We search 13 crystals of four elements for one whose maximum atomic spin moment equals 2.98 μB within 0.20 μB. Each candidate in turn gets a calculation with PBE in CP2K 2026.2. A relaxation with PBEsol precedes these calculations and supplies the structures.

Earlier calculations provide the following values of the density of states near the Fermi level for the candidates.

```
candidate    structure  DOS within 0.2 eV of the Fermi level (states/eV per atom)
CrInFeCu          P4mm                                                        1.7
NbVMn2O6            R3                                                        0.5
KLiMoCl6         F-43m                                                        0.5
Sr2TaFeO6       P4/mmm                                                        0.2
In2FeCu4W         R-3m                                                        1.4
Co3NiSiGe         P3m1                                                        0.7
BaSrRu2O6       P4/mmm                                                        1.0
MnGa2SiO6        P-6m2                                                        0.1
CaTiAsBr          Pmm2                                                        0.6
Hf3Co3SiGe2      P-62m                                                        0.6
KCrBiO3           Imm2                                                        0.3
Ba2FeMoO6        Fm-3m                                                        0.2
LaFeAsO         P4/nmm                                                        0.5
```

To choose among the candidates, the search uses what earlier results show for crystals of four elements, namely that a higher density of states near the Fermi level mostly comes with a smaller maximum atomic spin moment.

For KLiMoCl6, the first candidate, the calculated maximum atomic spin moment is 1.89 μB. Since the value is too low, we choose Ba2FeMoO6, with a lower density of states near the Fermi level of 0.2 states/eV per atom. The calculation gives 4.24 μB. This is too high, so the next candidate has a higher density of states near the Fermi level: KCrBiO3, with 0.3 states/eV per atom. It gives 3.01 μB. So the search ends here, with the crystal it looks for.